The aim is to find which of 11 crystals of space group R-3m has an effective electron mass of 0.63 mₑ, to within 0.02 mₑ. The effective electron mass is calculated with r2SCAN in the unnamed code, one candidate at a time. For each candidate, the band gap is already known from previous calculations and is tabulated below.

| candidate | band gap (eV) |
|---|---|
| Cs3K2AgSb2 | 1.52 |
| Sc3AlN4 | 0.62 |
| MgZn3C4N8 | 2.46 |
| NaLuS2 | 2.68 |
| LuCuO2 | 2.75 |
| YSc2Al2N5 | 0.83 |
| GaAgO2 | 1.10 |
| Mg4Zn3O7 | 2.67 |
| Zr4HfO10 | 3.91 |
| Mg3ZnC4N8 | 2.98 |
| MgZnSe2 | 0.87 |

Among crystals of space group R-3m, a larger band gap has mostly gone with a larger effective electron mass in earlier results, and the choice of candidates is guided by this.

First, Zr4HfO10 is calculated, giving an effective electron mass of 0.94 mₑ. The value is too high. A crystal with a smaller band gap is taken next, MgZn3C4N8 (2.46 eV), and gives 0.63 mₑ. This crystal matches the target within the tolerance and is the one sought.